**Matching a set density within crystals of space group Pmm2 that contain ruthenium**

Among 9 crystals of space group Pmm2 that contain ruthenium, the search looks for a density of 11.3 g/cm³, within 0.3 g/cm³. Each candidate receives its own calculation with PET-OMat-S in UPET 0.3.1. The candidates and their known mean atomic masses are as follows.

| candidate | mean atomic mass (u) |
|---|---|
| FeCo3Ni3Ru | 63.7 |
| ZnRuB4 | 34.9 |
| TaNbIrRu5 | 121.4 |
| Cu5AgPtRu | 90.2 |
| TaNbCoRu5 | 104.8 |
| IrRu3 | 123.9 |
| PtRu11 | 108.9 |
| TaNbRhRu5 | 110.3 |
| Pd2PtRuSi8 | 61.1 |

Among crystals of space group Pmm2 that contain ruthenium, a higher mean atomic mass mostly goes with a higher density, according to earlier results. The search uses this to choose candidates.

1. The first result, for FeCo3Ni3Ru, is 9.3 g/cm³.
2. The value is too low, so Cu5AgPtRu, with a higher mean atomic mass of 90.2 u, comes next and gives 11.2 g/cm³.

The search ends here, after two runs, with this crystal as the answer.